Calculations with G0W0@LDA in ABINIT 10.8.3 seek the strain along [111] under uniaxial stress at which the band gap of NaI (rock salt) equals 5.445 eV, within 0.009 eV. Structure relaxation was done earlier, with PBEsol. The possible settings are -4.5, -3, -1.5 and 0 %. Values between them were not calculated.

At -3 %, the first result is 5.519 eV. This is too high. One run does not show which way to go. A second run is made at -1.5 %. It gives 5.581 eV.

A linear estimate from the last two runs puts the target near -4.8 %. The closest setting is -4.5 %, which gives 5.446 eV. This is close enough to the target. The search took three runs in all.